### A search among crystals of space group Cm for a prescribed band gap

The target is a band gap of 1.036 eV ± 0.090 eV. Among 12 crystals of space group Cm, candidates are calculated one by one using HSE06 (unnamed code). Geometries were taken from a preceding PBEsol relaxation.

Prior values of mean atomic mass for every candidate are given in the table below.

| candidate | mean atomic mass (u) |
|---|---|
| Al2In3SbP4 | 64.4 |
| ZnSiO3 | 28.3 |
| Al2In3SbN4 | 57.6 |
| In4B2AsP5 | 59.2 |
| Al2In3SbAs4 | 82.0 |
| GeSnSb2Te5 | 119.2 |
| Al3Ga2InP6 | 43.4 |
| ScZnAu6 | 161.5 |
| Sr5W5Si6 | 95.4 |
| B4SbAsP2 | 37.7 |
| AlGaSbAs | 73.3 |
| CrFe10W | 66.2 |

Among crystals of space group Cm, previous calculations indicate that those with a higher mean atomic mass mostly have a smaller band gap, which is used to select the next candidate.

Initial candidate: ScZnAu6, with 0.000 eV. The value falls short of the target. GeSnSb2Te5, whose mean atomic mass is lower at 119.2 u, is calculated next. It gives 0.000 eV. The last value lies below the target. Moving to a lower mean atomic mass, Al2In3SbAs4 (82.0 u) is calculated, and 1.078 eV is obtained. The crystal therefore matches the target of 1.036 eV within tolerance, after three runs.